## Finding the pressure that gives Ni2SeS (P-6m2) a wanted lattice parameter a

The question is which pressure gives Ni2SeS (P-6m2) a lattice parameter a of 3.4926 Å, to within 0.0020 Å, and it is answered by PBEsol calculations in VASP. Calculations are available only at 0, 1.5, 3 and 4.5 GPa, so the answer has to be chosen from among these settings.

The first run, at 0 GPa, gives 3.5242 Å. We know that pressure usually shortens the lattice parameters. With the value so far too high, this tells us to continue with 1.5 GPa, and that run yields 3.5129 Å. A straight line through the last two runs reaches the target at about 4.2 GPa. The nearest available setting is 4.5 GPa, which gives 3.4918 Å. This meets the target of 3.4926 Å within the tolerance, which ends the search.